# Tuning the minimum direct gap of Pd2TeSeS2 (Pc) by strain along [001] under uniaxial stress

The aim is to find the strain along [001] under uniaxial stress that brings the minimum direct gap of Pd2TeSeS2 (Pc) to 1.084 eV, within 0.007 eV. Each run is an r2SCAN calculation in GPAW 26.7.0. For reference, the available settings are 0, +1.2, +2.4 and +3.6 %, and no others.

We begin at 0 %, which gives 0.990 eV.

Since the first run already used the outermost setting and fell short, only one side of the range is left to try. With +2.4 %, the value comes out at 1.087 eV.

This falls within the tolerance, so the search is complete.